Searching among crystals that contain aluminium for a crystal with a chosen volume per atom

This search looks among 11 crystals that contain aluminium for a volume per atom of 11.965 Å³ within 0.500 Å³. Each candidate is calculated in turn with PBEsol in VASP.

Below, each candidate is listed with its known mean atomic mass.

| candidate | mean atomic mass (u) |
|---|---|
| Al2GaInO6 (P-3m1) | 33.5 |
| Li4TaAlO6 (Amm2) | 27.6 |
| Y2AlIn3N6 (Cm) | 52.8 |
| LaAlCu2O4 (C2/m) | 44.6 |
| AlIn5N6 (R3) | 57.1 |
| LaYAl2O6 (P2_1/c) | 37.8 |
| ScAlGa4In2O12 (P1) | 38.6 |
| Al3Co4SiGe4 (I-42m) | 52.9 |
| Al2Ga6SbAs7 (P3m1) | 69.9 |
| AlIn3P4 (Cm) | 61.9 |
| AlCoNiPt (Pmmm) | 84.9 |

The choice of candidates draws on earlier results for crystals that contain aluminium, in which those with a higher mean atomic mass mostly show a larger volume per atom.

For the first candidate, Li4TaAlO6, the volume per atom comes out at 10.538 Å³.

The value lies below the target. A candidate with a higher mean atomic mass is needed. Al2GaInO6, at 33.5 u, gives 10.258 Å³.

Contrary to the rule of thumb, the value for Al2GaInO6 lies further off, so mean atomic mass does not settle everything. The search goes on from here. Since the result is too low, ScAlGa4In2O12 is chosen next for its higher mean atomic mass of 38.6 u, and it gives 11.555 Å³.

This crystal is the one that was looked for, and the search ends here.